The aim of this series is to determine at which biaxial strain in the (001) plane the band gap of MgGeO3 (Pnma) reaches 3.27 eV, within 0.01 eV. Calculations with LDA in CP2K are used to answer this. Calculations can be carried out only at the following settings: -0.5, 0, +0.5 and +1 %.

The initial run was made at -0.5 % and produced 3.37 eV. The first run used the setting at one end of the range, and its value came out too high. That leaves only the settings on one side, so 0 % is tried next. It gives 3.30 eV. As the last step did not go far enough, though in the right direction, the next setting was +1 %. It produced 3.15 eV. Since the target falls between the values obtained at 0 % and +1 %, an intermediate setting, +0.5 %, was chosen next. The result was 3.23 eV. The available settings do not permit a result within the tolerance. The results for 0 % and +0.5 %, which are adjacent, bracket the target of 3.27 eV without either falling inside the tolerance. The setting 0 % comes nearest, with 3.30 eV, and linear interpolation gives an estimate of about +0.21 % for the target.